Using rev-vdW-DF2 in Quantum ESPRESSO, we determined the strain along [1-100] under uniaxial stress required for the density of W3MoTeSe7 (P3m1) to equal 8.619 g/cm³ within 0.008 g/cm³. Runs are available at 0, +1, +2 and +3 % and at no other settings.

The first run was performed at +2 % and gave 8.561 g/cm³. The next setting, 0 %, was selected on physical grounds: the value so far was too low, and stretching a crystal usually lowers its density. This run gave 8.666 g/cm³. A linear estimate based on the last two runs places the target near +0.9 %. We therefore calculated at +1 %, the closest available setting, and obtained 8.618 g/cm³. With this value inside the tolerance, the search was concluded.